Using VASP with PBEsol, we look for the strain along [100] under uniaxial stress at which the transverse strain of Sr4Fe3MoO12 (P4/mmm) comes to -0.72 %, to within 0.08 %. At settings other than -3, -1.5, +1.5 and +3 %, no runs can be done.

Starting at +1.5 % yields -0.40 %. It is known that a crystal that is stretched in one direction usually shrinks across it. With the current value too high, that points to +3 %, and the run there gives -0.75 %. The target of -0.72 % is met within the tolerance, and the search is complete after two runs.